Finding the pressure that gives GaN (zinc blende) a chosen width of the top valence band

At what pressure does the width of the top valence band of GaN (zinc blende) reach 3.70 eV, to within 0.01 eV? We answer this with PBEsol calculations in the unnamed code. Calculations are available only at -2, -1, 0, 0.9, 2.1, 4.5, 9, 15, 22.5 and 30 GPa, so the answer has to be one of these settings.

The first run, at 0 GPa, gives 3.72 eV. This is too high, and a single run does not tell us which way to move, so a second run is made at 4.5 GPa. It gives 3.84 eV. A straight line through the last two runs reaches the target at about -0.75 GPa. The nearest available setting is -1 GPa, which gives 3.70 eV. This is within the tolerance, so the search ends here.